Finding the biaxial strain in the (0001) plane that gives MgGeN2 (R-3m) a set mean nearest-neighbour distance

Task: find the biaxial strain in the (0001) plane at which the mean nearest-neighbour distance of MgGeN2 (R-3m) reaches 2.14 Å within 0.01 Å, using PBEsol calculations in SIESTA 5.4.2. The calculations can be run at -1.5, 0, +1.5 and +3 % and at no other setting.

Start at 0 %, which gives 2.10 Å. The current value is too low. As stretching a crystal usually moves its atoms apart, +3 % is the setting to try next. It gives 2.14 Å. This matches 2.14 Å within the tolerance. The search ends after two runs.